For LiTlIBr (R3m), the share of Tl replaced by K is sought at which the maximum zone-centre vibration frequency comes to 219.9 cm⁻¹ within 1.0 cm⁻¹. The runs use PBEsol in the unnamed code. Calculations are available only at the following settings: 0, 33.3, 66.7 and 100 %.

At 66.7 %, the first run yields 237.3 cm⁻¹. This is too high, and one run does not show which way to go. A second run at 0 % gives 220.3 cm⁻¹. With 220.3 cm⁻¹ at 0 %, the target of 219.9 cm⁻¹ is met after two runs.